## Search over biaxial strain in the (110) plane for a target maximum atomic spin moment in Mn2AlGaGe2 (P4mm)

We have been determining, by calculation with LDA in VASP, which biaxial strain in the (110) plane gives Mn2AlGaGe2 (P4mm) a maximum atomic spin moment of 1.54 μB to within 0.01 μB. Before these calculations, the crystal structures had been relaxed with PBEsol. Our runs are restricted to -2.4, -1.6, -0.8 and 0 %, which means any answer must come from among these points.

The search opened with a run at 0 %, which gave 1.62 μB. After the first run, made at an extreme of the range, came out too high, the direction of the search was fixed, and the following run at -1.6 % produced 1.52 μB. The target therefore lies between the results at -1.6 % and 0 %, so we ran next at -0.8 %, which lies between them, and obtained 1.57 μB. With the neighbouring settings -1.6 % and -0.8 % bracketing the target of 1.54 μB but neither result within the tolerance, the search concluded without success. Of the two, -1.6 % came nearest, at 1.52 μB. Linear interpolation between them gives an estimate of about -1.28 %.